### A step-by-step search among crystals that contain palladium for a target net spin moment per atom

The target is a net spin moment per atom of 2.014 μB, with a tolerance of 0.060 μB. There are 11 crystals that contain palladium to choose from. We calculate them one at a time, with PBE in Quantum ESPRESSO 7.5.

We already know the density of states near the Fermi level for every candidate from earlier calculations. Here they are.

```json
[
  {"candidate": "Fe3Co2Pd", "structure": "P4/mmm", "DOS within 0.2 eV of the Fermi level (states/eV per atom)": 0.67},
  {"candidate": "Fe2CoPd", "structure": "P4/mmm", "DOS within 0.2 eV of the Fermi level (states/eV per atom)": 0.67},
  {"candidate": "MnFeCoPd", "structure": "P4mm", "DOS within 0.2 eV of the Fermi level (states/eV per atom)": 0.91},
  {"candidate": "CoPd", "structure": "P-3m1", "DOS within 0.2 eV of the Fermi level (states/eV per atom)": 0.85},
  {"candidate": "Fe3Co2Pd5", "structure": "C2/m", "DOS within 0.2 eV of the Fermi level (states/eV per atom)": 0.89},
  {"candidate": "MnPd3", "structure": "Cu3Au type", "DOS within 0.2 eV of the Fermi level (states/eV per atom)": 0.95},
  {"candidate": "InCoAgPd3", "structure": "P3m1", "DOS within 0.2 eV of the Fermi level (states/eV per atom)": 1.02},
  {"candidate": "MnCoPd3Pt3", "structure": "P-4m2", "DOS within 0.2 eV of the Fermi level (states/eV per atom)": 1.20},
  {"candidate": "Ni5Pd", "structure": "C2/m", "DOS within 0.2 eV of the Fermi level (states/eV per atom)": 1.69},
  {"candidate": "FeCoNiPd", "structure": "Pmmm", "DOS within 0.2 eV of the Fermi level (states/eV per atom)": 0.77},
  {"candidate": "Ni3Pd2", "structure": "C2/m", "DOS within 0.2 eV of the Fermi level (states/eV per atom)": 1.62}
]
```

The density of states near the Fermi level is a good guide here. For crystals that contain palladium, earlier results show that a higher density of states near the Fermi level mostly means a smaller net spin moment per atom. We choose candidates with this in mind.

1. We start with FeCoNiPd. The calculation gives 1.402 μB.
2. The target is higher than this. We move to a crystal with a lower density of states near the Fermi level. That is Fe3Co2Pd, at 0.67 states/eV per atom. The result is 2.054 μB.

This is the crystal we were looking for. The search stops here.